The task is to find which of 9 crystals that contain potassium has a Debye temperature of 223.6 K, within 9.0 K. We shall calculate the Debye temperature with PET-OMat-S in UPET 0.3.1, taking one candidate after another. The following table gives the mean atomic mass of each candidate. These values are already known.

```
candidate  structure  mean atomic mass (u)
KPbBi           Imma                 151.8
K2ReI6         Fm-3m                 114.0
K2InCoF6       Fm-3m                  36.6
K4BeAsP          R3m                  38.8
KMgAs         P4/nmm                  46.1
KLi2Sb       Heusler                  43.7
KMgSb         P4/nmm                  61.7
Rb2KAlF6       Fm-3m                  35.1
K4CdAsP          R3m                  53.5
```

For crystals that contain potassium, earlier results suggest that the Debye temperature is mostly lower where the mean atomic mass is higher. This is our guide in choosing the next candidate.

Our first calculation is for KPbBi, and it gives 84.7 K. We are below the target, so we go to KMgSb, whose mean atomic mass is lower at 61.7 u. This gives 217.8 K. That is close enough to the target of 223.6 K, so the search ends with this crystal.